Which of 11 crystals of four elements has a maximum zone-centre phonon frequency without LO shift of 254.14 cm⁻¹, within 20.00 cm⁻¹? To answer this, the maximum zone-centre phonon frequency without LO shift is calculated with PBEsol in VASP 6.6.1 for one candidate after another.

From earlier calculations, the mean nearest-neighbour distance is already known for each candidate. The values are as follows.

| candidate | structure | mean nearest-neighbour distance (Å) |
|---|---|---|
| Y2ScAlN4 | P4mm | 2.122 |
| TaWMoN3 | R3 | 2.181 |
| La2MgGeO6 | R-3 | 2.015 |
| MgIn2GeN4 | I-4 | 1.974 |
| KNaGeF6 | F-43m | 1.985 |
| AlGaBiAs | I2_12_12_1 | 2.539 |
| Sr2PtSeO6 | C2/m | 1.985 |
| NaIO2F2 | Cmcm | 1.973 |
| RbKPtI6 | F-43m | 2.948 |
| Sc2AlInN4 | I-4m2 | 2.130 |
| GaCuSeS | Pmm2 | 2.304 |

In earlier results for crystals of four elements, the mean nearest-neighbour distance and the maximum zone-centre phonon frequency without LO shift mostly move in opposite directions, so that a larger mean nearest-neighbour distance tends to mean a lower maximum zone-centre phonon frequency without LO shift. The candidates are picked with this in mind.

The search begins with Sc2AlInN4. Its maximum zone-centre phonon frequency without LO shift is 606.33 cm⁻¹. This is too high, so the next candidate has a larger mean nearest-neighbour distance: AlGaBiAs, whose mean nearest-neighbour distance is 2.539 Å. It gives 341.51 cm⁻¹. Since the value is too high, the next choice is RbKPtI6, with a larger mean nearest-neighbour distance of 2.948 Å. The result is 185.31 cm⁻¹. The search stops here. Based on the results collected and the rule used for the search, the crystal we are looking for should have a mean nearest-neighbour distance between 2.539 Å and 2.948 Å, but no candidate that has not yet been tried lies in that interval. The nearest value found was 185.31 cm⁻¹, for RbKPtI6.